We want the volume per atom of RbLaO2 (R-3m) to be 17.824 Å³, within 0.080 Å³, and vary the pressure to get there. The calculations use PET-OMAD-S in UPET. Only the following settings can be run: 0, 2.5, 5 and 7.5 GPa.

We start at 0 GPa and obtain 19.208 Å³. The value so far is too high. Since pressure lowers the volume per atom, the next setting should lie on the side that corrects this, so the next run uses 2.5 GPa. It gives 18.587 Å³. Drawing a straight line through the last two points puts the target near 5.6 GPa. We run at 5 GPa, the closest setting, and get 17.872 Å³. Since this lies within the tolerance, the setting is accepted and the search ends.